## Searching over the share of S replaced by Se for a wanted mean nearest-neighbour distance of ZnS (zinc blende)

Here we search for the share of S replaced by Se that gives ZnS (zinc blende) a mean nearest-neighbour distance of 2.337 Å, to within 0.006 Å. The calculations are done with PBEsol, using SIESTA 5.4.2. It helps to know from the start that runs are possible only at 0, 25, 50, 75 and 100 % and at no setting in between.

The first run, at 25 %, gives 2.360 Å. The result is higher than we want, but one run cannot tell us the direction to take. We therefore make a second run at 50 %, which gives 2.381 Å. Moving that way took us further from the target. We therefore go to the other side, to 0 %. The result is 2.339 Å. This is within the tolerance, so we stop. In total the search needed three runs.

It helps to see all the runs side by side, so they are summarized below in the order in which they were done.

| share replaced (%) | mean nearest-neighbour distance (Å) |
|---|---|
| 25 | 2.360 |
| 50 | 2.381 |
| 0 | 2.339 |